Finding a target density among crystals of space group R-3c

The aim is to find, among 10 crystals of space group R-3c, one with a density of 7.3 g/cm³ (tolerance 0.2 g/cm³). Each candidate is calculated in turn with MACE-MPA-0 in MACE. Mean atomic mass is available for all candidates beforehand:

```
candidate  mean atomic mass (u)
YMnO3                     38.37
NaNO3                     17.00
Al2S3                     30.03
LaTiO3                    46.95
AlH3                       7.50
In2S3                     65.16
Ti3O2                     35.12
Lu2O3                     79.59
Ga2S3                     47.13
Sr3MgPtO6                 52.57
```

For crystals of space group R-3c, previous results show a trend: higher mean atomic mass, mostly higher density. The choice of candidates follows it.

Starting with Al2S3, the density comes out as 2.8 g/cm³. The result is too low. In2S3, whose mean atomic mass is 65.16 u and so higher, gives 4.8 g/cm³. Below target, so the next candidate has a higher mean atomic mass: Lu2O3 at 79.59 u. It gives 9.7 g/cm³. Result after three runs: no hit. Based on the values so far and the search rule, the crystal being sought should have a mean atomic mass between 65.16 u and 79.59 u, but none of the untried candidates falls in that range. Closest was Lu2O3 at 9.7 g/cm³.